At which share of S replaced by Te does the band gap of PtSeS (single layer) reach 1.90 eV, within 0.05 eV? Calculations with HSE06 in VASP can answer this. The atom positions and cell shapes come from an earlier relaxation with PBEsol. Runs were possible at a fixed set of settings only. These were 0, 33.3, 66.7 and 100 %.

A first calculation at 100 % gives 1.53 eV. The search began at an extreme setting. The result came out too low. Only settings on one side can raise it, so 66.7 % is next. The new value is 1.76 eV. A linear estimate puts the target at roughly 46 %. We try 33.3 %, the nearest setting, and get 2.01 eV. The search ends without a match. The target of 1.90 eV lies between the results for 33.3 % and 66.7 %, two neighbouring settings. Neither result is within the tolerance. The closest is 33.3 %, with 2.01 eV. A straight line between the two results reaches the target at about 48 %.

For reference, the table shows each run from the search above, in the order they were made.

\begin{tabular}{lr}
\hline
share replaced (\%) & band gap (eV) \\
\hline
100 & 1.53 \\
66.7 & 1.76 \\
33.3 & 2.01 \\
\hline
\end{tabular}